For CdTe (zinc blende), a minimum direct gap of 1.442 eV is wanted, within 0.030 eV. The thickness of a film with (110) faces that gives it is found from LDA calculations in Quantum ESPRESSO 7.5. Runs are possible only at 4.5, 6.8, 9.1 and 11.4 Å.

The first run is made at 11.4 Å. It gives 1.225 eV. Too low a value was returned by the first run. That run had been made at an extreme setting. For this reason the remaining candidates all lie on one side, and 6.8 Å is taken next. The result is 1.428 eV. The target of 1.442 eV is therefore reached within the tolerance. The search stops here.